A search over biaxial strain in the (001) plane for the wanted volume per atom of MnN (I4/mmm)

Which biaxial strain in the (001) plane brings the volume per atom of MnN (I4/mmm) to 8.471 Å³? We accept anything within 0.030 Å³. To find out, we run PBEsol in VASP 6.6.1. The catch is that runs exist for -1, 0, +1 and +2 % and for nothing in between.

We start at +1 %. The result is 8.653 Å³. Right now we are too high. From physics, stretching a crystal usually gives it more volume. So the next run should use −1 %. That run gives 8.395 Å³. Draw a straight line through the last two runs. It hits the target at about −0.4 %. The nearest setting we can use is 0 %, and it gives 8.521 Å³. The target 8.471 Å³ lies between the results for −1 % and 0 %. These two are neighbours among the settings. Neither result is within the tolerance. The closest is 0 %, with 8.521 Å³. A straight line between the two results reaches the target at about −0.4 %.